Which of the crystals of space group P6_3/mmc has the wanted minimum optical phonon frequency

The target is a minimum optical phonon frequency of 50.5 cm⁻¹, within 2.0 cm⁻¹. There are 12 crystals of space group P6_3/mmc to choose from. Candidates are calculated one by one, using r2SCAN+D3(BJ) in the unnamed plane-wave code. The table below shows the volume per atom for each candidate. These values come from earlier calculations.

```
candidate	volume per atom (Å³)
WSe2	20.5
LiTaO2	9.3
WS2	18.0
VS2	17.5
InSe	29.7
MoS2	17.9
AlS	21.7
NaTaO2	10.7
GaCuO2	10.8
TaS2	19.5
GaSe	24.6
GaS	21.6
```

The choice is guided by earlier results. In crystals of space group P6_3/mmc, the volume per atom and the minimum optical phonon frequency mostly move in opposite directions. A larger volume per atom points to a lower minimum optical phonon frequency. Start with GaS. The calculation gives 22.4 cm⁻¹. The value is too low. The next crystal, GaCuO2, has a smaller volume per atom: 10.8 Å³. It gives 51.8 cm⁻¹. This is the crystal we were looking for.